Tuning the mean nearest-neighbour distance of GaIn5As5P (P3m1) through the biaxial strain in the (0001) plane

At what biaxial strain in the (0001) plane does the mean nearest-neighbour distance of GaIn5As5P (P3m1) reach 2.5592 Å, within 0.0020 Å? Calculations with PET-OMat-S+D3(BJ) in UPET 0.3.1 answer the question. Runs were possible at a fixed set of values, namely -1.5, -0.75, 0, +0.75 and +1.5 %.

At +0.75 %, the first calculation yields 2.5840 Å. So far the value is too high. Physics tells us that stretching a crystal usually moves its atoms apart. That points the search toward -0.75 %. The run there gives 2.5677 Å.

By a linear estimate, the target lies near -1.53 %. The next run uses the closest setting, -1.5 %. It returns 2.5601 Å. This meets the target closely enough, and the search ends.